Biaxial strain in the (001) plane as a handle on the maximum atomic spin moment of YAl8Fe4 (I4/mmm)

We look for the biaxial strain in the (001) plane at which YAl8Fe4 (I4/mmm) has a maximum atomic spin moment of 1.40 μB, within 0.01 μB, using PBEsol in VASP 6.6.1. Runs are possible only at the following settings: -1.6, -0.8, 0, +0.8 and +1.6 %.

We start at −1.6 % and obtain 1.28 μB.
An extreme setting was used first, and the result was too low. The remaining candidates all lie on one side of it. Next is −0.8 %, with a result of 1.33 μB.
A straight line through the two latest results hits the target at about +0.32 %. The closest setting is 0 %, with a result of 1.37 μB.
A straight line through the last two runs reaches the target at about +0.60 %. The nearest available setting is +0.8 %, which gives 1.40 μB.
That is within the tolerance, which ends the search after four runs.